## Mn2CoNi (Pmmm): adjusting biaxial strain in the (100) plane to reach a set net spin moment per atom

We looked for the biaxial strain in the (100) plane at which Mn2CoNi (Pmmm) has a net spin moment per atom of 0.28 μB, to within 0.01 μB, using PBEsol in VASP. We did not relax the structures again. They had been relaxed earlier with PBE. Only the settings 0, +0.75, +1.5 and +2.25 % were available for the runs.

Starting at +0.75 %, we obtained 0.16 μB. Too low. With only one point the direction was unclear, so we ran a second calculation at +1.5 %, which gave 0.25 μB. This moved toward the target without reaching it, so we continued to +2.25 %. The result was 0.28 μB. The value was within the tolerance, so we stopped after three runs.